The task is to find, among 12 crystals of space group P-4m2 that contain nitrogen, one whose maximum zone-centre phonon frequency without LO shift is 596.48 cm⁻¹ within 20.00 cm⁻¹. Candidates are calculated one by one with PBEsol, using VASP. Values of the bulk modulus, known from earlier calculations, are available for all candidates and are gathered below.

| candidate | bulk modulus (GPa) |
|---|---|
| GaAl3N4 | 199 |
| AlInB2N4 | 243 |
| YScN2 | 132 |
| GaBN2 | 264 |
| LiAgGeN2 | 114 |
| Pt2BrN | 138 |
| In4Sb3N | 54 |
| ScAl2Ga3N6 | 183 |
| GaIn3N4 | 145 |
| YInN2 | 123 |
| Ga3InN4 | 172 |
| Pt2NCl | 149 |

Previous results for crystals of space group P-4m2 that contain nitrogen indicate that a higher bulk modulus mostly comes with a higher maximum zone-centre phonon frequency without LO shift. Candidates are chosen with this in mind.

We begin with Ga3InN4, which gives 664.24 cm⁻¹.

Above the target as it is, this result calls for a crystal with a lower bulk modulus. The choice falls on GaIn3N4, with 145 GPa, which gives 602.99 cm⁻¹.

The crystal sought is therefore this one, found within the tolerance of the target after two runs.